The aim is to find, among 8 crystals with the fcc structure, a crystal whose Young's modulus is 404.1 GPa to within 20.0 GPa. Each candidate is calculated in turn with rSCAN using VASP. Here are the values of mean nearest-neighbour distance for the candidates, all from earlier calculations:

```
candidate  mean nearest-neighbour distance (Å)
Ru                                        2.68
Ir                                        2.72
Li                                        3.10
Au                                        2.92
Re                                        2.75
Rh                                        2.69
Pd                                        2.76
Ag                                        2.90
```

Earlier results for crystals with the fcc structure show that those with a larger mean nearest-neighbour distance mostly have a lower Young's modulus, which helps guide the choice of the next candidate.

For the first candidate, Ag, the calculated Young's modulus is 84.4 GPa. That is too low, so the next candidate should have a mean nearest-neighbour distance that is smaller: Rh, with 2.69 Å. It gives 410.1 GPa. Since this meets the target value 404.1 GPa, the search is finished.